At which strain along [001] under uniaxial stress does the transverse strain of Fe3Co4Pt (Cmmm) reach −0.4 %, within 0.1 %? We answered this with calculations using PBEsol in GPAW 26.7.0. Calculations are available only at -2.4, -1.2, +1.2 and +2.4 %, so the answer is limited to these settings.

The search began at +2.4 %, where the value is −0.9 %. So far the result is too low. Because a crystal that is stretched in one direction usually shrinks across it, the search continued with −1.2 % and obtained 0.5 %. The last two runs, joined by a straight line, suggest roughly +1.1 %, and the nearest setting we could use, +1.2 %, yields −0.5 %. That is close enough to the target, −0.4 %, and the search stops here after three runs.

The table below lists all runs described above, in the order in which they were made.

| strain (%) | transverse strain (%) |
|---|---|
| 2.4 | −0.9 |
| −1.2 | 0.5 |
| 1.2 | −0.5 |